### Searching crystals that contain oxygen for a given maximum zone-centre phonon frequency without LO shift

Among 9 crystals that contain oxygen, we look for one with a maximum zone-centre phonon frequency without LO shift of 836.4 cm⁻¹ ± 10.0 cm⁻¹. Candidates are calculated one by one with r2SCAN+D4 in the unnamed code.

Table: volume per atom for each candidate, from earlier calculations.

| candidate | volume per atom (Å³) |
|---|---|
| Na2TlAgO2 (I4mm) | 17.207 |
| SiO2 (Pa-3) | 7.266 |
| Ca2MgO3 (P-3m1) | 12.165 |
| SiO2 (C222_1) | 14.441 |
| SrO (rock salt) | 17.059 |
| Li2O (antifluorite) | 7.904 |
| Ca2SiO4 (I4/mmm) | 10.499 |
| SrZn2O3 (Immm) | 12.199 |
| KNa2AgO2 (I4mm) | 17.996 |

In earlier results for crystals that contain oxygen, volumes per atom and maximum zone-centre phonon frequencies without LO shift mostly move in opposite directions. A larger volume per atom thus suggests a lower maximum zone-centre phonon frequency without LO shift.

1. First candidate: Li2O, with 551.0 cm⁻¹.
2. The result is below the target. A smaller volume per atom is needed, so SiO2 (Pa-3) (7.266 Å³) comes next and gives 838.1 cm⁻¹.

With this result the target 836.4 cm⁻¹ is met, and this crystal is the answer.